For ThLaW2B8 (Amm2), we search for the biaxial strain in the (001) plane that yields a strain normal to the plane of 0.728 % within 0.070 %, running PBEsol calculations in the unnamed plane-wave code. We restrict the runs to -1.5, -0.75, +0.75 and +1.5 %, and no intermediate settings are computed.

We begin at +1.5 % and obtain -0.714 %. The current result is too low, and a crystal that is stretched in a plane usually gets thinner across it. The next run therefore uses +0.75 % and yields -0.357 %. A straight line through the last two runs reaches the target at about -1.53 %. The nearest available setting is -1.5 %, and it gives 0.736 %. This meets the target of 0.728 % within the tolerance, so no further runs are needed.